**Hf2TeSeS2 (single layer) and its band gap: a scan of biaxial strain in its plane**

The band gap of Hf2TeSeS2 (single layer) is calculated at several values of biaxial strain in its plane with HSE06@PBE in GPAW, until it reaches 1.500 eV to within 0.009 eV. The crystal structures were relaxed beforehand with r2SCAN. The settings open to calculation are limited to 0, +0.5, +1 and +1.5 %.

The search begins at 0 %, which gives 1.437 eV. A value below the target from the first run, taken at an end of the range, leaves only one direction open. Next in that direction is +1 %, with a result of 1.561 eV. On a linear estimate from the two latest runs, the target lies near +0.51 %. The nearest setting is +0.5 %, giving 1.500 eV. The result is within the tolerance, and no further runs are needed.